# WMoSe4 (P-6m2): biaxial strain in the (0001) plane required for a given minimum direct gap

We seek the biaxial strain in the (0001) plane that brings the minimum direct gap of WMoSe4 (P-6m2) to 1.204 eV, within 0.010 eV, using GFN1-xTB calculations in tblite. The admissible settings are -0.75, 0, +0.75 and +1.5 %, and no others.

First run, at 0 %: 1.284 eV. Since the value is too high and one run cannot show the direction, the next run is at +0.75 %. It gives 1.211 eV. The target is 1.204 eV, and this result is within the tolerance. Total: two runs.